Among 9 hydrogen-doped crystals, the one with a gap between filled and empty levels of 1.078 eV, within 0.090 eV, is sought. The gap between filled and empty levels is calculated for one candidate at a time, with r2SCAN+D3(BJ) in the unnamed code.

Earlier calculations give the following values of distance to the site's neighbours for the candidates.

| candidate | crystal structure | defect | mean distance to neighbours (Å) |
|---|---|---|---|
| SiO2 | C2/c | H-doped, cell of 36 atoms | 1.767 |
| GeO2 | P3_121 | H-doped, cell of 27 atoms | 1.810 |
| LiF | rock salt | H-doped, cell of 54 atoms | 1.985 |
| NaLiNb2O6 | R3 | H-doped, cell of 40 atoms | 2.175 |
| In2Si2O7 | Fd-3m | H-doped, cell of 44 atoms | 2.003 |
| Sr2ZrHfO6 | I4/m | H-doped, cell of 30 atoms | 2.134 |
| HfO2 | Pca2_1 | H-doped, cell of 24 atoms | 2.206 |
| Li2O | antifluorite | H-doped, cell of 48 atoms | 2.078 |
| SrSiO3 | cubic perovskite | H-doped, cell of 40 atoms | 1.951 |

For hydrogen-doped crystals, earlier results indicate that a larger distance to the site's neighbours mostly goes with a smaller gap between filled and empty levels. The candidates are chosen with this in mind.

The search begins with H-doped SiO2. It gives 2.232 eV.

The result is too high. A larger distance to the site's neighbours is therefore sought. H-doped SrSiO3 is chosen (1.951 Å), and it gives 0.976 eV.

Too low a value is found. Next comes H-doped GeO2, whose distance to the site's neighbours is smaller, at 1.810 Å. The result is 1.068 eV.

This crystal is accordingly the one looked for, and no further crystals are examined.